# A target Debye temperature among crystals of four elements

Among 8 crystals of four elements, we looked for one with a Debye temperature of 388.4 K, allowing 10.0 K, and evaluated the candidates one by one with PET-OMat-S in UPET.

The table below lists the mean nearest-neighbour distance of each candidate, as known from earlier calculations.

| candidate | structure | mean nearest-neighbour distance (Å) |
|---|---|---|
| NbCoRuMo | Pmmm | 2.699 |
| Zn4CdSe3S2 | I-4m2 | 2.444 |
| HfTaNb2N4 | P2/m | 2.210 |
| Ga4SbAs2N | Pmm2 | 2.265 |
| Sc4AlGa3N8 | P3m1 | 2.009 |
| Ge4TeSe2S5 | Cm | 2.484 |
| MgBe3SeS3 | R3m | 2.179 |
| Mg2Hg2TeSe3 | R3m | 2.655 |

Earlier results for crystals of four elements show that those with a larger mean nearest-neighbour distance mostly have a lower Debye temperature, which guides the choice among these candidates.

A first calculation for Zn4CdSe3S2 yields a Debye temperature of 269.8 K. Since the result is too low, we chose HfTaNb2N4, whose mean nearest-neighbour distance is smaller at 2.210 Å, and obtained 417.1 K. Joining the last two results by a straight line suggests a mean nearest-neighbour distance of roughly 2.256 Å. The closest remaining candidate is Ga4SbAs2N, at 2.265 Å, which yields 306.5 K. Taken together, the results so far and the rule guiding the search place the wanted crystal at a mean nearest-neighbour distance between 2.210 Å and 2.265 Å, but none of the remaining untried candidates falls in that range. The closest result was that of HfTaNb2N4, at 417.1 K, so the search ends here after three runs without a match.